For TiSnPb2O6 (P4/mmm), the pressure giving a density of 9.167 g/cm³ within 0.020 g/cm³ is searched for, using LDA as implemented in SIESTA 5.4.2. The settings considered here are restricted to 0, 3, 6 and 9 GPa.

The first run, at 0 GPa, yields 8.897 g/cm³. It is known that pressure raises the density. With the current value too low, the calculation was therefore repeated at 3 GPa, which yielded 9.040 g/cm³. A linear estimate from the last two runs places the target near 5.7 GPa. The closest setting available is 6 GPa, and it yields 9.171 g/cm³. With this value, the target of 9.167 g/cm³ is met within the tolerance, so the search was ended after three runs.

In the table below, the runs are reproduced in the order in which they were made.

| pressure (GPa) | density (g/cm³) |
|---|---|
| 0 | 8.897 |
| 3 | 9.040 |
| 6 | 9.171 |